# Finding the right share of Ti replaced by V for the mean nearest-neighbour distance of TiN (rock salt)

For TiN (rock salt), we want a mean nearest-neighbour distance of 2.0848 Å (within 0.0030 Å) and ask which share of Ti replaced by V gives it. Calculations with r2SCAN in VASP were used to find out. The runs were limited to 0, 25, 50, 75 and 100 %, so no other settings were available to us.

At 75 %, the result is 2.0701 Å.

This is too low, and one run cannot tell us which way to go, so we tried 50 % next. It gives 2.0852 Å.

This meets the target of 2.0848 Å within the tolerance, which ends the search.